This brief looks for the biaxial strain in the (001) plane at which NbAl3 (I4/mmm) has a volume per atom of 15.969 Å³, to within 0.030 Å³. The calculations use MS2 and are run with VASP 6.6.1. For reference, the available settings are 0, +0.75, +1.5 and +2.25 %, and no others.

We begin at 0 %, which gives 15.779 Å³. It is known that stretching a crystal usually gives it more volume. With the current value too low, the next setting to try is +1.5 %, which yields 16.168 Å³.

A linear estimate from the last two runs puts the target near +0.73 %. The closest setting that can be used is +0.75 %, and it gives 15.974 Å³. The value is now close enough to 15.969 Å³, and the search ends after three runs.